The question here is at which pressure the mean nearest-neighbour distance of WC (WC type) reaches 2.1870 Å, within 0.0010 Å. I answered it with PBEsol calculations in VASP 6.6.1. Keep in mind that we can run it at 0, 4, 8 and 12 GPa, and at no other setting.

Starting at 0 GPa, the result was 2.1901 Å.

The value so far is too high. Since pressure usually brings the atoms closer together, the next setting belongs on the side that corrects this, so I tried 4 GPa, which gives 2.1834 Å. 0 GPa and 4 GPa are neighbouring settings, and the target of 2.1870 Å lies between their results, but neither comes within the tolerance. The closer of the two is 0 GPa, at 2.1901 Å. A straight line between the two results would reach 2.1870 Å at about 1.9 GPa.